We look for the pressure at which SrS (rock salt) has a band gap of 1.98 eV. A deviation of up to 0.02 eV is accepted. The calculations use PBEsol in FLEUR. The available settings are limited to 0, 2, 4, 6 and 8 GPa.

The first setting tried is 0 GPa. The calculation gives 2.30 eV.
With the starting setting at the edge of what is available and its result above the target, the search can only proceed in one direction. It moves to 2 GPa, where the calculation returns 2.22 eV.
Drawing a straight line through the last two results gives about 8.0 GPa for the target. The nearest setting available is 8 GPa. It yields 1.99 eV.
This is within the tolerance of the target. The search stops here.

The table below lists all runs described above, in the order in which they were made.

```
pressure (GPa),band gap (eV)
0,2.30
2,2.22
8,1.99
```